Which of the crystals that contain tantalum meets a set minimum direct gap

Which of 9 crystals that contain tantalum has a minimum direct gap of 2.441 eV, within 0.080 eV? We calculate the minimum direct gap one candidate at a time with SCAN in GPAW 26.7.0. All crystal structures used here come from an earlier relaxation with PBEsol.

Each candidate's mean atomic mass is known beforehand and given below.

```
candidate     structure  mean atomic mass (u)
NaLiTa2O6            R3                 48.78
TaCoSn     half-Heusler                119.53
LiTaO3             Cmcm                 47.18
K2TaNbO6          Fm-3m                 44.80
Rb2TaNbO6         Fm-3m                 54.08
TaAlO4            P-4m2                 45.32
Cs2TaNbO6         Fm-3m                 63.57
Na2TaNbO6         Fm-3m                 41.58
TaNbN2             Imm2                 75.47
```

Among crystals that contain tantalum, a higher mean atomic mass has mostly gone with a smaller minimum direct gap in earlier results, and the search uses this as a guide.

A first run on TaCoSn yields 1.770 eV.

Too low. Moving to a lower mean atomic mass, we try TaNbN2 (75.47 u) and get 0.844 eV.

The result of TaNbN2 moved away from the target, against the rule of thumb, so mean atomic mass is not all that counts. The search continues. With the result too low, we turn to Na2TaNbO6, which has a lower mean atomic mass (41.58 u). Result: 2.436 eV.

This crystal is the one sought, so the search ends after three runs.